The task was to find which of 12 crystals that contain sulfur had a band gap of 3.233 eV, within 0.100 eV. The band gap was calculated with G0W0@PBEsol in VASP for one candidate at a time. Structural relaxation had been carried out earlier with PBE, and the relaxed structures were used as given.

Before the search, the mean atomic mass of every candidate was already known. The values are listed here.

```
candidate     structure  mean atomic mass (u)
ZnCdSeS            Pmm2                 72.21
ZnS            wurtzite                 48.72
BeS            wurtzite                 20.54
ZnCdSeS            P3m1                 72.21
Zn3HgS4            P3m1                 65.62
Mg2SO            P4/mmm                 24.17
NaLiSeS            P3m1                 35.24
Na3SbS4           I-43m                 39.87
Na3SbSe3S           R3m                 57.46
Zn2SeS            P-4m2                 60.45
K2S        antifluorite                 36.75
BeS         zinc blende                 20.54
```

We used a trend seen in earlier results for crystals that contain sulfur: a higher mean atomic mass mostly went with a smaller band gap.

Zn3HgS4 was taken first, and its band gap came out at 1.397 eV.

The value fell short of the target, so the search turned to a crystal with a lower mean atomic mass, K2S at 36.75 u. The result was 3.905 eV.

A linear estimate from the last two results placed the target near a mean atomic mass of 44.49 u. The closest remaining candidate was ZnS (48.72 u), which gave 3.182 eV.

With this result close enough to 3.233 eV, the search among the crystals was complete.